# Selecting among crystals that contain iodine by effective electron mass

The task is to find, among 11 crystals that contain iodine, a crystal with an effective electron mass of 0.361 mₑ. The tolerance is 0.010 mₑ. The calculations use PBE+D3(BJ) in ABINIT, one candidate at a time.

We already have the minimum direct gap of each candidate from earlier calculations. The values are as follows.

| candidate | structure | minimum direct gap (eV) |
|---|---|---|
| MgI2 | CdI2 type | 3.75 |
| As2IBrO2 | P4mm | 1.23 |
| Bi2IBrO2 | P4mm | 2.00 |
| CdPbI4 | P3m1 | 2.23 |
| HgIBr | P-4m2 | 0.87 |
| MgB2I8 | P-3m1 | 0.88 |
| Sb2IBrO2 | P4mm | 1.65 |
| HgIF | P-4m2 | 0.60 |
| Mg2PI | P3m1 | 1.24 |
| Zn2PI | P3m1 | 0.84 |
| ZnPbI4 | P3m1 | 2.03 |

Among crystals that contain iodine, a larger minimum direct gap mostly goes with a larger effective electron mass. Earlier results show this. We use it to choose the next candidate. We start with HgIF. The calculation gives 0.142 mₑ. This is below the target. A larger minimum direct gap should help. CdPbI4 has a minimum direct gap of 2.23 eV, and its result is 0.503 mₑ. A linear estimate suggests a minimum direct gap of about 1.59 eV. No remaining candidate is closer to this than Sb2IBrO2, at 1.65 eV. The calculation gives 0.363 mₑ. This is within the tolerance of the target. This crystal is the one we were looking for.